**Screening crystals of space group Fm-3m that contain oxygen by mean nearest-neighbour distance**

This search goes through 14 crystals of space group Fm-3m that contain oxygen to find one with a mean nearest-neighbour distance of 2.18 Å, within 0.01 Å. Candidates are calculated one by one with PBEsol, using Quantum ESPRESSO.

The following table shows each candidate with its known mean atomic mass.

| candidate | mean atomic mass (u) |
|---|---|
| La2ScAlO6 | 44.6 |
| La2AlRuO6 | 50.2 |
| LaYAl2O6 | 37.8 |
| NaLiTa2O6 | 48.8 |
| Sr2ZrNbO6 | 45.5 |
| Ba2ScZrO6 | 50.7 |
| CsRbSb2O6 | 55.8 |
| La2ScInO6 | 53.4 |
| BaSrHf2O6 | 67.8 |
| BaCaTi2O6 | 36.9 |
| Ba2NiMoO6 | 52.5 |
| LaYSc2O6 | 41.4 |
| La2ScGaO6 | 48.8 |
| Sr2CaMoO6 | 40.7 |

For crystals of space group Fm-3m that contain oxygen, earlier results give a useful rule: when the mean atomic mass is higher, the mean nearest-neighbour distance is mostly larger too. The choice below follows this rule.

1. First, LaYAl2O6 is calculated. The result is a mean nearest-neighbour distance of 2.02 Å.
2. The result is below the target. The next choice is a crystal with a higher mean atomic mass: La2ScInO6, at 53.4 u. It gives 2.18 Å.

This result is within the tolerance, so this is the crystal being sought.